We run VASP with PBE+rVV10L on SnC (P6_3mc) and change the pressure until the band gap lands on 1.171 eV, within 0.030 eV. The geometry comes from another method: we relax each crystal structure with PBEsol before computing anything else. The settings we can actually compute are 0, 4, 8, 12 and 16 GPa, and that is the full list.

We begin with 0 GPa, which gives 0.865 eV. Starting at an end of the range, we get a value that is too low. That leaves one direction to search in. 8 GPa comes next and gives 1.158 eV. We now hit 1.171 eV within the tolerance, which finishes the search after two runs.